Calculations with PET-OMat-S, run in UPET 0.3.1, can tell us at which strain along [010] under uniaxial stress the mean nearest-neighbour distance of Ge3Sn5 (Cm) comes to 2.6773 Å, within a tolerance of 0.0006 Å. It helps to keep in mind that the calculations cover just 0, +1, +2 and +3 %, and nothing beyond these settings.

A first calculation at +2 % yields 2.6818 Å. The value so far is too high. Since stretching a crystal usually moves its atoms apart, the next setting to try is +1 %, on the side this points to. It gives 2.6772 Å. That result lies within the tolerance, and the search ends here, after two runs. Interpolated between the runs, the point of exactly 2.6773 Å lies near +1.02 %.